Tuning the uniaxial stress of AlWMo2 (Ama2) by strain along [001] under uniaxial stress

At which strain along [001] under uniaxial stress does the uniaxial stress of AlWMo2 (Ama2) reach -3.556 GPa, within 0.800 GPa? This was determined by r2SCAN calculations in VASP. Calculations are available only at -2.4, -1.2, +1.2 and +2.4 %.

The search begins at -2.4 %, where the result is -8.114 GPa.

So far the value is too low. It is known that more stretching needs more tensile stress. The search therefore continues with -1.2 %, and the result is -3.954 GPa.

This value meets the target within the tolerance, and the search is therefore complete.